This section seeks, among 12 crystals that contain gold, a crystal whose maximum zone-centre phonon frequency without LO shift equals 165.7 cm⁻¹ to within 7.0 cm⁻¹, with each candidate calculated in turn using r2SCAN as implemented in VASP 6.6.1.

Previous calculations supply the mean nearest-neighbour distance of all candidates considered here, which are listed in the following table.

```
candidate              mean nearest-neighbour distance (Å)
Ti3Au (Pm-3n)                                        2.619
In7Au4Sb (P-43m)                                     2.852
HfAlAu (half-Heusler)                                2.701
AlAuTe2 (I-42d)                                      2.667
CrAuO2 (R-3m)                                        2.019
Au3Si (Fm-3m)                                        2.820
AuPt3 (Cu3Au type)                                   2.819
Ti3Au (Cu3Au type)                                   2.869
AlAu2 (I4/mmm)                                       2.730
AuRh3 (Cu3Au type)                                   2.748
NiAu3 (Cu3Au type)                                   2.818
AuSn (NiAs type)                                     2.831
```

Earlier results for crystals that contain gold show that those with a larger mean nearest-neighbour distance mostly have a lower maximum zone-centre phonon frequency without LO shift, and this trend guides the choice of candidates.

For the first candidate, Au3Si, the result is 113.3 cm⁻¹.

The result is too low, so a candidate with a smaller mean nearest-neighbour distance is needed, and AuRh3, at 2.748 Å, gives 207.4 cm⁻¹.

The last two results, joined by a straight line, point to a mean nearest-neighbour distance of about 2.780 Å. The search therefore continues with NiAu3, whose mean nearest-neighbour distance of 2.818 Å is the closest among those left, and obtains 166.8 cm⁻¹.

The search therefore ends with this crystal, which matches the target of 165.7 cm⁻¹ after three runs.